### Crystals of four elements: selection by formation energy

Objective: a formation energy of -1.175 eV/atom ± 0.100 eV/atom among 12 crystals of four elements. Method: r2SCAN in VASP 6.6.1, one candidate per run.

Starting point: mean nearest-neighbour distance per candidate, from earlier calculations.

```
candidate           mean nearest-neighbour distance (Å)
AlGa5As2P4 (Cm)                                  2.3755
BaAl2SnO6 (I-42m)                                2.0187
Mg2TiGeO6 (C2/m)                                 1.9441
CoPdBiAs (Pmm2)                                  2.5241
ZrTa2W2C5 (Imm2)                                 2.2093
Al2GaSb2P (Imm2)                                 2.4753
Sc2Al3InN6 (Amm2)                                2.0480
ZnIn2GeO6 (P4/mmm)                               2.0002
HfTiW2Mo2 (Imm2)                                 2.7935
MgZnCu2O4 (Pmmm)                                 2.0914
NbCrW2N4 (P3m1)                                  2.1345
ZrHfSiN3 (P3m1)                                  2.0781
```

Among crystals of four elements, a larger mean nearest-neighbour distance has mostly gone with a higher formation energy in earlier results, and the search uses this to choose the next candidate.

1. The search begins with AlGa5As2P4, for which the result is -0.529 eV/atom.
2. Too high. Moving to a smaller mean nearest-neighbour distance, ZrTa2W2C5 (2.2093 Å) is calculated and yields -0.415 eV/atom.
3. The result for ZrTa2W2C5 moved away from the target, against the rule of thumb. Mean nearest-neighbour distance is therefore not the only factor. The search continues. Since the result is above target, ZnIn2GeO6 is chosen for its smaller mean nearest-neighbour distance of 2.0002 Å. It gives -1.180 eV/atom.

This is the crystal that was looked for, and the search ends.